## Finding the share of N replaced by C for a target lattice parameter a in Ti3Sn3N8 (P-6)

This run series determines the share of N replaced by C at which the lattice parameter a of Ti3Sn3N8 (P-6) reaches 8.7979 Å, within 0.0080 Å. Each run is a PBE calculation in the unnamed plane-wave code. Runs are possible only at the following settings: 0, 4.17, 6.25 and 12.5 %.

A first calculation is made at 4.17 %. It returns 8.6849 Å. The target is higher than this result. A second point is needed to find the direction. At 6.25 %, the value is 8.7076 Å. A linear estimate from the last two runs puts the target near 14.5 %. The closest setting that can be used is 12.5 %. It gives 8.7947 Å. The result is close enough to the target. The search finishes after three runs.